## Si3N4 (P31c): setting the mean nearest-neighbour distance by biaxial strain in the (0001) plane

The question is which biaxial strain in the (0001) plane brings the mean nearest-neighbour distance of Si3N4 (P31c) to 1.7242 Å, within 0.0010 Å. Calculations with PBE in VASP answer it. The available settings are -3, -2, -1 and 0 %. No others can be run.

The search starts at 0 %. The result is 1.7393 Å. The value so far is too high. It is known that stretching a crystal usually moves its atoms apart. This points to -1 %. The run there gave 1.7330 Å. A straight line through the last two results points to roughly -2.4 %. The next run uses -2 %, the nearest setting. It yields 1.7248 Å. The value falls inside the tolerance. The search took three runs in all.